# Pressure required for a specified product of resistivity and mean free path in InTe (rock salt)

Objective: find the pressure at which the product of resistivity and mean free path of InTe (rock salt) reaches 11.27 ×10⁻¹⁶ Ω m², within 0.06 ×10⁻¹⁶ Ω m². Method: PBE calculations in VASP. Only the settings 0, 2, 4, 6 and 8 GPa can be run.

At 2 GPa, the first result is 11.80 ×10⁻¹⁶ Ω m². Too high. To establish the direction, the next run is at 4 GPa, which gives 11.51 ×10⁻¹⁶ Ω m².

From a straight line through the two latest results, the target falls at roughly 5.7 GPa. The closest available setting is 6 GPa. It yields 11.24 ×10⁻¹⁶ Ω m². This is within tolerance of the target, and the search ends.

All runs described above are listed below in the order in which they were made.

```
pressure (GPa)  resistivity × mean free path (×10⁻¹⁶ Ω m²)
2                                                    11.80
4                                                    11.51
6                                                    11.24
```